## Finding the share of Ta replaced by Nb at which TaSi2 (P6_222) reaches a target density

Calculations with PET-OMat-S in UPET 0.3.1 are used to find the share of Ta replaced by Nb that brings the density of TaSi2 (P6_222) to 6.79 g/cm³, within 0.20 g/cm³. Calculations can be done at 0, 33.3, 66.7 and 100 % and at no other setting.

The first run, at 0 %, gives 8.93 g/cm³. A value that is too high at the outermost setting leaves a single direction open. The search therefore continues with 33.3 % and obtains 7.81 g/cm³. By a linear estimate from the last two runs, the target lies at about 64 %. The next run is at 66.7 %, the nearest available setting, and gives 6.69 g/cm³. This agrees with 6.79 g/cm³ to within the tolerance, and the search is complete.